## Search over biaxial strain in the (001) plane for a chosen density of GaBAs2 (P-4m2)

Search over biaxial strain in the (001) plane for GaBAs2 (P-4m2): the density should come to 5.23 g/cm³ within 0.02 g/cm³. Calculations: r2SCAN, VASP. The available settings are -2.4, -1.2, 0, +1.2 and +2.4 %, and no runs can be made at other values.

Starting at 0 %, the result is 5.32 g/cm³.

The value so far is too high. Since stretching a crystal usually lowers its density, the next setting is +2.4 %, which gives 5.15 g/cm³.

The last two points put the target near +1.3 % on a straight line. Run at +1.2 %, the nearest available, gives 5.24 g/cm³.

This meets the target within the tolerance, and no further runs are needed.

Runs, in the order made:

```
strain (%)  density (g/cm³)
0                      5.32
2.4                    5.15
1.2                    5.24
```